### Screening crystals that contain technetium for a target density

The target is a density of 17.0 g/cm³, within 0.2 g/cm³, among 12 crystals that contain technetium. The density is obtained for one candidate at a time from LDA calculations in VASP.

Prior to the search, the mean atomic mass of each candidate is known. These values are given below.

| candidate | mean atomic mass (u) |
|---|---|
| IrTc (WC type) | 144.6 |
| RhTc (WC type) | 100.0 |
| PtTc (WC type) | 146.0 |
| Pt3Tc (Cu3Au type) | 170.6 |
| ReTc (WC type) | 141.6 |
| OsTc3 (P-6m2) | 120.3 |
| Tc3Sn (Fm-3m) | 102.4 |
| PtTc3 (Cu3Au type) | 121.5 |
| Pd3Tc (Cu3Au type) | 104.1 |
| NbTc (Cmmm) | 95.0 |
| OsTc (CsCl type) | 143.6 |
| TaTc (CsCl type) | 139.0 |

Within crystals that contain technetium, earlier results show a higher density mostly accompanying a higher mean atomic mass, which guides the selection.

The first candidate is ReTc, whose density comes out as 16.7 g/cm³. The result lies below the target. Moving to a higher mean atomic mass, the next candidate is IrTc, at 144.6 u, and it gives 17.4 g/cm³. As the value exceeds the target, the next candidate is chosen with a lower mean atomic mass. This is OsTc (143.6 u), which yields 16.9 g/cm³. Having reached the target after three runs, the search ends with this crystal.